Calculations with PBEsol in GPAW 26.7.0 show at which biaxial strain in its plane the band gap of Sb2Te3 (single layer) comes to 0.62 eV, within 0.03 eV. Only the settings -3, -1.5, 0, +1.5 and +3 % are available for runs.

The search begins at -3 %, with a result of 0.82 eV. The search started from an extreme setting. That run gave a value that was too high. All remaining settings therefore lie on one side. The next choice was -1.5 %, which gave 0.75 eV. A linear estimate from the last two runs points to about +1.3 %. We run the closest setting, +1.5 %, and get 0.52 eV. The last two runs suggest, on a straight line, about +0.2 %. So the next run is at 0 %, the nearest setting. It gives 0.68 eV. Between the neighbouring settings 0 % and +1.5 %, the result passes the target of 0.62 eV. Neither result is within the tolerance. The closest value is 0.68 eV, from 0 %. A straight line between the two points meets the target at about +0.6 %.

All runs described above are listed here in order.

```json
[
  {"strain (%)": -3, "band gap (eV)": 0.82},
  {"strain (%)": -1.5, "band gap (eV)": 0.75},
  {"strain (%)": 1.5, "band gap (eV)": 0.52},
  {"strain (%)": 0, "band gap (eV)": 0.68}
]
```